# Crystals that contain gallium screened for a prescribed longitudinal speed of sound

The aim is to identify which of 12 crystals that contain gallium has a longitudinal speed of sound of 5.867 km/s within 0.200 km/s. Candidates are calculated one after another with PBEsol in VASP 6.6.1.

Earlier calculations provide the volume per atom for each candidate. These values are collected below.

| candidate | structure | volume per atom (Å³) |
|---|---|---|
| LiGaHg2Te4 | I-4 | 31.60 |
| Al2GaIn3Sb6 | P-4m2 | 31.71 |
| AlGa2BP2N2 | Pm | 13.41 |
| GaBSb2 | P-4m2 | 22.85 |
| GaIn2N3 | Immm | 11.57 |
| AlGaIn2Sb4 | Amm2 | 31.73 |
| BaGa3Pt | I4mm | 21.27 |
| Al3Ga2InAs3P3 | Cm | 22.31 |
| AlGa2In2As5 | I-4m2 | 24.87 |
| AlGa3O6 | R3 | 9.43 |
| GaIn2AsN2 | Imm2 | 17.40 |
| Ga2CoRu | P4/mmm | 12.46 |

For crystals that contain gallium, it is known from earlier results that a larger volume per atom is mostly accompanied by a lower longitudinal speed of sound. This trend is used to select the next candidate. For AlGa2In2As5, the first candidate, the calculated longitudinal speed of sound is 4.612 km/s. A smaller volume per atom is sought in the next candidate because the last result lies below the target. This leads to GaIn2AsN2, with 17.40 Å³, which gives 5.149 km/s. The last result falls short of the target. A candidate with a smaller volume per atom is therefore calculated: Ga2CoRu (12.46 Å³), which yields 5.865 km/s. This is within the tolerance around the target of 5.867 km/s, so this crystal is the one sought. The search is ended after three runs.